## Matching a chosen effective hole mass within a set of crystals of four elements

We want to find, among 8 crystals of four elements, one with an effective hole mass of 1.186 mₑ give or take 0.050 mₑ. Each candidate is calculated in turn using CP2K 2026.2 with PBE.

The table below lists the band gap of each candidate, taken from earlier calculations.

| candidate | structure | band gap (eV) |
|---|---|---|
| TiSi2CO8 | P3 | 3.57 |
| CdHgTeS | P2 | 0.39 |
| Al4BiAs3O12 | R3m | 3.34 |
| LaLuGa2O6 | P4/mmm | 3.02 |
| In8TeSeS6 | Cm | 1.21 |
| Rb2SnPbI6 | P4/mmm | 0.85 |
| ZrSi4GeN8 | Pm | 2.42 |
| Li2NbSbO6 | Amm2 | 1.13 |

Among crystals of four elements, a larger band gap has mostly gone with a larger effective hole mass in earlier results, and the search uses this to choose candidates. For TiSi2CO8, the first candidate, we get 1.897 mₑ. The result is above the target. Next is ZrSi4GeN8, whose band gap is smaller at 2.42 eV, and it comes out at 1.206 mₑ. The result lies within the tolerance, which makes this crystal the answer.